Among 9 crystals that contain selenium, we are looking for one with a Young's modulus of 86 GPa, within 1 GPa. We compute the Young's modulus for one crystal after another, using Stillinger-Weber in LAMMPS 22 Jul 2025. Here is the volume per atom for each candidate, known from earlier calculations:

```
candidate      structure  volume per atom (Å³)
Zn4Te2SeS           Pmm2                24.935
CdHg4Se5            Imm2                28.056
Zn6Te3Se2S          P31m                25.173
Zn4TeSe2S           Aem2                23.538
Zn2Hg3Te4Se         Imm2                30.353
Zn3CdTe2Se2           Pm                26.764
Zn2TeSe              R3m                25.637
Zn2Hg2Se3S            Pm                24.618
Zn4Hg4TeSe3S4       P3m1                24.676
```

To choose the next candidate, we lean on earlier results for crystals that contain selenium, which show that those with a larger volume per atom mostly have a lower Young's modulus.

1. Our first choice is Zn2Hg3Te4Se, and we get 46 GPa.
2. This is below the target. The next crystal is Zn4Te2SeS, whose volume per atom of 24.935 Å³ is smaller. It gives 86 GPa.

This is the crystal we were looking for, so the search ends here.